## Finding the biaxial strain in the (0001) plane that gives GeS (R3m) a set density

The task: find the biaxial strain in the (0001) plane that gives GeS (R3m) a density of 4.423 g/cm³, within 0.007 g/cm³. We calculate with AM05 in SIESTA 5.4.2. Only a fixed set of settings is available: -1.5, -0.75, 0, +0.75 and +1.5 %.

We start at +0.75 %. The result is 4.333 g/cm³.

Physics points the way here: stretching a crystal usually lowers its density. With the value too low, we pick 0 %. The result is 4.367 g/cm³.

A straight line through the last two runs reaches the target at about −1.24 %. The nearest available setting is −1.5 %. It gives 4.440 g/cm³.

The results at −1.5 % and 0 % bracket the target. The next run, at −0.75 %, lies between them and yields 4.404 g/cm³.

Two neighbouring settings, −1.5 % and −0.75 %, enclose the target of 4.423 g/cm³. Still, both results miss the tolerance, and no setting lies between them. We take −1.5 % as the closest, at 4.440 g/cm³. The straight-line estimate for the target is about −1.15 %.